**Adjusting strain along [100] under uniaxial stress to reach a specified volume per atom in BaSrTi2O6 (I4mm)**

The aim is to find the strain along [100] under uniaxial stress at which BaSrTi2O6 (I4mm) has a volume per atom of 12.42 Å³, within 0.01 Å³. Each run is a PBEsol calculation in VASP. Only the settings -2, -1, 0, +1 and +2 % are available for runs.

The search begins at -2 %, which gives 12.24 Å³. The current value is too low. Since stretching a crystal usually gives it more volume, the next run uses 0 %, which gives 12.32 Å³. A straight line through the last two runs reaches the target at about +2.5 %. The nearest available setting is +2 %, which gives 12.42 Å³. That meets the target of 12.42 Å³. Search complete.